**Adjusting share of Co replaced by Fe to reach a target lattice parameter c in YCo2B2 (I4/mmm)**

Target: a lattice parameter c of 9.67 Å for YCo2B2 (I4/mmm), within 0.01 Å. Setting varied: share of Co replaced by Fe. Method: MACE-MPA-0 in MACE. For this question, the choice is limited to 0, 25, 50, 75 and 100 %, since those are the only settings at which runs are possible.

Starting at 75 %, we obtain 9.57 Å. Since the value is too low and one run says nothing about direction, we add a run at 100 %, which yields 9.67 Å. This falls inside the tolerance, so no further runs are needed. In total the search took two runs.